# Setting the density of CrN (I4/mmm) by way of the strain along [110] under uniaxial stress

The question is at what strain along [110] under uniaxial stress the density of CrN (I4/mmm) equals 6.227 g/cm³, give or take 0.005 g/cm³. Each run is a PBE calculation in VASP. Only a fixed set of settings can be run here: -2.4, -1.6, -0.8 and 0 %.

At 0 %, the result is 6.191 g/cm³.
We are too low at the moment. Since stretching a crystal usually lowers its density, −0.8 % is the sensible next step. It comes out at 6.226 g/cm³.
This meets the target, and we stop.